In this part we want to find which of 10 crystals of space group R3 has a Debye temperature of 382 K, within 8 K. The Debye temperature is calculated for one candidate at a time with SevenNet-l3i5 in SevenNet. From earlier calculations we already know the volume per atom for every candidate. These values are shown here:

```
candidate    volume per atom (Å³)
Al4GaBi3O12                  10.9
LaLuYScO6                    16.1
MgZnSn2O6                    11.8
MgZnGe2O6                    10.2
MgZnSi2O6                     9.2
LiTa2AgO6                    11.9
NaNb2AgO6                    12.7
ZnCdGe2O6                    11.1
LiHfTiBiO6                   12.5
Hf3Si3N8                     11.7
```

Earlier results for crystals of space group R3 show that those with a larger volume per atom mostly have a lower Debye temperature. We used this to guide which candidate to try.

We started with Hf3Si3N8, which gives 447 K.

Since this is too high, the next candidate should have a larger volume per atom. We chose NaNb2AgO6 (12.7 Å³) and got 303 K.

The linear estimate from the last two results is a volume per atom of about 12.2 Å³. We chose LiTa2AgO6, the nearest of those left at 11.9 Å³, and got 382 K.

This matches 382 K within the tolerance, so the search is over.